Search over the biaxial strain in the (0001) plane for a target density in B2SbAs (P3m1)

At which biaxial strain in the (0001) plane does B2SbAs (P3m1) attain a density of 5.85 g/cm³ (tolerance 0.01 g/cm³)? This is addressed with PET-OMAD-S calculations performed in UPET. Calculations are available only at the following settings: -2.4, -1.6, -0.8 and 0 %.

An initial run at 0 % gives 5.77 g/cm³. It is known that stretching a crystal usually lowers its density. As the value so far is too low, the search moves to −1.6 %, which gives 5.93 g/cm³. Taking the last two results as linear gives about −0.80 % for the target. The nearest available setting is −0.8 %, with 5.85 g/cm³. As this is within tolerance of the target value, no further runs are needed.

For reference, the full set of runs is tabulated below in order of execution.

```
strain (%)  density (g/cm³)
0                      5.77
−1.6                   5.93
−0.8                   5.85
```